We want the biaxial strain in the (001) plane that brings the volume per atom of Cu3Ag (Cu3Au type) to 12.786 Å³, give or take 0.020 Å³. Calculations with r2SCAN, run in VASP, are used to find it. Runs can only be done at -2, -1, 0, +1 and +2 %. Nothing in between is available.

At 0 % the calculation returns 12.971 Å³.

Because stretching a crystal usually gives it more volume, and the current value is too high, −1 % is the setting to try next. It gives 12.872 Å³.

By a linear estimate the target sits at about −1.9 %, so the next run is at the nearest available setting, −2 %. Result: 12.784 Å³.

−2 % gives 12.784 Å³, close enough to 12.786 Å³. Search closed after three runs.